# Finding the right share of Ga replaced by Al for a target lattice parameter a in Ga5InN6 (Cm)

Using PBE+D3(BJ) in CP2K, I looked for the share of Ga replaced by Al at which the lattice parameter a of Ga5InN6 (Cm) equals 11.688 Å to within 0.010 Å. I could only run the calculations at 40, 60, 80 and 100 %, so the answer has to come from those settings.

I began with 80 %, which gives 11.783 Å.

The result is too high, and I do not yet know which way to turn. At 60 %, I get 11.867 Å.

Since that went the wrong way, I switched to 100 % on the other side, which gives 11.684 Å.

That result lies within the tolerance, so three runs were all it took.

If I interpolate between my runs, the value should be exactly 11.688 Å near 99.2 %.

Laid out in one place, and in the order in which they were made, the runs look like this.

| share replaced (%) | a (Å) |
|---|---|
| 80 | 11.783 |
| 60 | 11.867 |
| 100 | 11.684 |